For GaInSe2 (P6_3mc), we search for the biaxial strain in the (0001) plane that gives a minimum direct gap of 0.608 eV, within 0.020 eV. Each run uses PBE+D3(BJ) in VASP. The workflow accepts only -1.5, -1, -0.5 and 0 % as settings, so the answer has to come from this list.

At 0 %, the first calculation yields 0.394 eV. We begin at the edge of the range and get a value that is too low. This leaves one direction open, so we continue with -1 % and obtain 0.602 eV. This meets the target of 0.608 eV within the tolerance, which ends the search after two runs.